# A search among crystals that contain boron for a given formation energy

We calculate the formation energy of 8 crystals that contain boron one after the other with PBE+U in VASP, until a value lies within 0.100 eV/atom of -2.448 eV/atom.

Known values of mean atomic mass for all candidates:

```
candidate    structure  mean atomic mass (u)
Na2Cr2B2O7      P2_1/m                 21.81
Eu2Fe17B3         R-3m                 58.44
Gd2NiB10          Pbam                 37.02
Ca2Eu2Ni3B5       C2/m                 51.18
K3VB2O6           Pnnm                 23.82
Gd2Fe17B3         R-3m                 58.92
LiVBO4            Pnma                 18.96
BaNi2B2O7         Cmcm                 32.36
```

Among crystals that contain boron, a higher mean atomic mass has mostly gone with a higher formation energy in earlier results, and the search uses this as a guide. The search begins with Gd2NiB10, which gives -0.508 eV/atom. The result exceeds the target. Moving to a lower mean atomic mass, we take Na2Cr2B2O7 (21.81 u), which gives -2.358 eV/atom. This crystal meets the target of -2.448 eV/atom, and the search stops here.